Matching a set formation energy within crystals that contain sodium

This section looks for a crystal among 12 crystals that contain sodium whose formation energy is -0.98 eV/atom, within 0.09 eV/atom. Candidates are calculated one after another with r2SCAN in VASP.

Listed below is the volume per atom of the candidates, as found in earlier calculations.

```
candidate       structure  volume per atom (Å³)
NaY2FeO6              R-3                 11.63
Na2SnBiAsS6            P3                 23.93
NaTi2BiO6           Fm-3m                 11.55
NaSrP        half-Heusler                 29.01
Cs2NaLaCl6          Fm-3m                 33.15
NaNi4Sb12            Im-3                 23.20
NaFeSn2O6            C2/c                 13.84
NaLaNb2O6          P4/mmm                 12.92
Na3AsS4             I-43m                 21.67
Na3SbO4             P-43n                 14.85
NaLi2LaP2           P-3m1                 19.07
K2NaSb             P6_3mc                 38.93
```

Among crystals that contain sodium, a larger volume per atom has mostly gone with a higher formation energy in earlier results, and the search uses this as a guide.

For Na2SnBiAsS6, the first candidate, the result is -0.66 eV/atom. The result exceeds the target. Moving to a smaller volume per atom, the next candidate is Na3AsS4 (21.67 Å³), which gives -0.94 eV/atom. That makes it the crystal sought, and the search stops after two runs.